**Finding a crystal with a chosen minimum direct gap among crystals of two elements**

Among 9 crystals of two elements, we search for one whose minimum direct gap is 10.699 eV within 0.400 eV. The candidates are calculated one by one with evGW0@PBEsol, using VASP. Before these calculations, the structures were relaxed with a different method, r2SCAN+rVV10.

Each candidate's mean atomic mass is already available and is shown in the table.

| candidate | mean atomic mass (u) |
|---|---|
| CO2 (Pa-3) | 14.67 |
| CO2 (Cmce) | 14.67 |
| GeH4 (P2_12_12_1) | 15.33 |
| CO2 (Pbcn) | 14.67 |
| MoTe2 (P6_3/mmc) | 117.05 |
| MoS2 (P6_3/mmc) | 53.36 |
| Se2C (Pa-3) | 56.65 |
| GeH4 (C2/c) | 15.33 |
| MoSe2 (P6_3/mmc) | 84.63 |

In crystals of two elements, as earlier results show, the minimum direct gap mostly decreases as the mean atomic mass becomes higher. This served as our guide in the search.

The search begins with MoS2. Its minimum direct gap is 2.234 eV. To bring the value up, we take CO2 (Pa-3), which has a lower mean atomic mass (14.67 u). This gives 11.092 eV. That matches the target of 10.699 eV, and the search stops after two runs.